The aim is to find the biaxial strain in the (100) plane that gives SiGeSnN4 (Pm) a minimum direct gap of 1.27 eV, to within 0.03 eV. Runs with PBE in Quantum ESPRESSO settle the question. Runs are available only at the following settings: 0, +1.5, +3 and +4.5 %.

The search starts at +3 %, which gives 1.36 eV. The value is above the target, and a single run cannot tell the direction. A second run at +4.5 % gives 1.21 eV. The search ends without a match. Settings +3 % and +4.5 % are neighbours, and the target of 1.27 eV falls between their results, yet both miss the tolerance. The nearer one is +4.5 %, which gives 1.21 eV. Drawing a straight line between the two results puts 1.27 eV at roughly +3.9 %.